The question here is at which pressure the band gap of Sr2ZrHfO6 (P4/mmm) reaches 4.08 eV, within 0.01 eV. We answer it with r2SCAN calculations in VASP. We can run the calculation at 0, 4, 8 and 16 GPa, and at no other setting.

We start at 0 GPa and obtain 4.02 eV. Since the first run, at the very edge of the range, fell short of the target, the search could only move one way. The run at 8 GPa followed and returned 4.12 eV. From the last two runs, a linear estimate gives about 4.8 GPa. At 4 GPa, the nearest available setting, the result is 4.07 eV. This is within the tolerance, so the search ends here.